**Setting biaxial strain in the (001) plane to obtain a target density for InCuAgAu (Pmm2)**

Runs with PET-MAD-S 1.6 in UPET 0.3.1 were made to find the biaxial strain in the (001) plane at which InCuAgAu (Pmm2) had a density of 11.632 g/cm³, within 0.009 g/cm³. Only the settings -1.6, -0.8, 0, +0.8 and +1.6 % were available for the runs.

A first calculation was made at −1.6 %. The result was 11.758 g/cm³. The run left the value too high. As stretching a crystal usually lowers its density, the setting was moved to −0.8 %, and the result was 11.714 g/cm³.

Following a straight line through the last two points, the target was expected at about +0.69 %. The next run, at +0.8 %, gave 11.632 g/cm³. This met the tolerance, and no further runs were needed. In total, three runs were made.